# Share of Al replaced by In required for a target volume per atom in YAl3 (Cu3Au type)

The question here is at which share of Al replaced by In the volume per atom of YAl3 (Cu3Au type) reaches 23.56 Å³, within 0.30 Å³. Calculations with r2SCAN in the unnamed plane-wave code are used to answer it. Calculations can be run only at the following settings: 0, 16.7, 66.7, 83.3 and 100 %.

The search begins at 100 %. The result is 24.57 Å³. The starting setting sat at the edge of what is available, and the value it produced is too high. That leaves only settings on one side. Running 66.7 % next gives 22.78 Å³.

A straight line through the last two runs reaches the target at about 81 %. The nearest available setting is 83.3 %, which gives 23.70 Å³. This is within the tolerance, so the search ends here after three runs.